### Finding a crystal with a given formation energy among crystals that contain niobium

This page records a search among 10 crystals that contain niobium for a formation energy of −0.860 eV/atom, with a tolerance of 0.100 eV/atom. Each candidate is calculated in turn with optB88-vdW in SIESTA 5.4.2. From previous calculations, the mean nearest-neighbour distance of each candidate is as follows.

```
candidate          structure  mean nearest-neighbour distance (Å)
Na2TaNbO6                 C2                                2.054
Nb6CN2                  P312                                2.178
TaNbS5                  Amm2                                2.396
NbAlW2               Heusler                                2.771
KNbO3       cubic perovskite                                2.179
ZrTi2NbSi4              Cmmm                                2.643
Ta3NbW4                 Pmmm                                2.789
KNbO3                   P4mm                                2.117
Ta3Nb4W                 Pmmm                                2.831
KLiTaNbO6                 C2                                2.059
```

In earlier work on crystals that contain niobium, the formation energy has generally been higher where the mean nearest-neighbour distance is larger, so we pick candidates with that in mind.

We start with ZrTi2NbSi4, which gives −0.424 eV/atom. Since the value is too high, a crystal with a smaller mean nearest-neighbour distance comes next. That is TaNbS5, at 2.396 Å, and it yields −0.837 eV/atom. This is the crystal in question, found after two runs.